### Finding the biaxial strain in the (110) plane that gives TiAu4 (I4/m) a chosen volume per atom

This section describes a search for the biaxial strain in the (110) plane that brings the volume per atom of TiAu4 (I4/m) to 16.501 Å³, within a tolerance of 0.020 Å³. All runs used PET-OMAD-S in UPET. Only the settings 0, +0.8, +1.6 and +2.4 % are accessible in these calculations.

The first run, at +0.8 %, gives 16.556 Å³. At this point the value is too high. It is known that stretching a crystal usually gives it more volume. Following this, we chose 0 %, which gives 16.459 Å³. Settings 0 % and +0.8 % are adjacent, and their results enclose the target of 16.501 Å³. Neither is close enough, however. The best available choice is 0 %, which gives 16.459 Å³. Drawing a straight line between the two results, one would expect the target near +0.35 %.